So here's the problem: of 9 crystals that contain scandium, which one has a band gap of 1.7 eV, to within 0.1 eV? We'll compute the band gap one candidate at a time, with PBEsol in VASP.

The table below lists the mean nearest-neighbour distance for every candidate, taken from earlier calculations.

| candidate | structure | mean nearest-neighbour distance (Å) |
|---|---|---|
| ScTiIr4 | F-43m | 2.72 |
| SrSc2ZrO6 | R32 | 2.04 |
| ScHfV2Al4Sb4 | C222 | 2.76 |
| Y2Sc2InN5 | Immm | 2.29 |
| MgScGa3CdO8 | R3m | 2.02 |
| Sc2Al3InN6 | Cm | 2.08 |
| Sc2Ge2Te5 | P-3m1 | 2.89 |
| ScInW2O8 | P-3m1 | 1.90 |
| Sc6AlInN8 | Pmm2 | 2.19 |

We can lean on what is known for crystals that contain scandium. There, those with a larger mean nearest-neighbour distance have mostly shown a smaller band gap, and this guides the choice.

The first candidate is Y2Sc2InN5, which gives 0.5 eV. Too low. We go to a smaller mean nearest-neighbour distance and take MgScGa3CdO8, whose mean nearest-neighbour distance is 2.02 Å. That gives 2.4 eV. The linear estimate says a mean nearest-neighbour distance of about 2.12 Å. The best match left is Sc2Al3InN6, with 2.08 Å, and it comes out at 1.7 eV. This is close enough to the target of 1.7 eV, so the search can stop with this crystal.